We search for the share of Al replaced by Sc that brings the volume per atom of AlN (zinc blende) to 10.41 Å³, allowing 0.20 Å³, using r2SCAN+rVV10 in the unnamed plane-wave code. Only the settings 0, 25, 50, 75 and 100 % can be computed, and the search is restricted to them.

The search begins at 75 %, which gives 13.31 Å³.

The first value is too high, and one point gives no direction. The run at 100 % returns 14.37 Å³.

From the last two runs, a linear estimate gives 7 %. At 0 %, the closest available setting, the result is 10.40 Å³.

With this, the target is met and the search is complete.